Finding a target shear modulus among crystals that contain aluminium

The goal is a shear modulus of 39.1 GPa, with a tolerance of 2.0 GPa. We go through 10 crystals that contain aluminium one at a time and calculate the shear modulus with MACE-MPA-0 in MACE 0.3.16. The following table lists the formation energy for each candidate, taken from earlier calculations.

| candidate | structure | formation energy (eV/atom) |
|---|---|---|
| AlN | Pa-3 | -1.0914 |
| AlGaInSb3 | P-4m2 | -0.1443 |
| Al2Ga4As3P3 | P1 | -0.4456 |
| Al5Sb2AsP2 | P1 | -0.3823 |
| ScAlBi2O6 | R-3 | -2.3474 |
| Al5Co | P4/mmm | -0.1945 |
| TaAl5CuW | P4/mmm | -0.1614 |
| Y3Al3NiPd2 | P-6 | -0.7796 |
| Al2NiAg | R3m | -0.0814 |
| AlGa3In2Sb6 | P31m | -0.1479 |

The choice follows a trend in earlier results for crystals that contain aluminium: where the formation energy is higher, the shear modulus is mostly lower.

The search begins with Al5Sb2AsP2. Its shear modulus comes out at 34.9 GPa.

Since the value is too low, the next choice is Al2Ga4As3P3, with a lower formation energy of -0.4456 eV/atom. The calculation returns 38.7 GPa.

This meets the target of 39.1 GPa, and the search stops after two runs.